## Finding the biaxial strain in the (001) plane at which ZrTi3Si4 (Pm) reaches a target mean nearest-neighbour distance

At which biaxial strain in the (001) plane does the mean nearest-neighbour distance of ZrTi3Si4 (Pm) reach 2.4698 Å, within 0.0010 Å? We answer this with LDA calculations in GPAW. The settings you can choose from are -1, -0.5, 0, +0.5 and +1 %, and nothing in between can be run.

Starting at 0 %, we obtain 2.4804 Å. The current value is too high. We know that stretching a crystal usually moves its atoms apart. That points to -0.5 % as the next setting, and it gives 2.4738 Å.

From a straight line through the last two points, the target should lie near -0.80 %. The closest setting we can use is -1 %, and there the result is 2.4669 Å. The target of 2.4698 Å sits between the results for -1 % and -0.5 %, but no setting lies between these two, and neither result is within the tolerance. The closest is -1 %, with 2.4669 Å. A straight line through both results hits the target at about -0.79 %.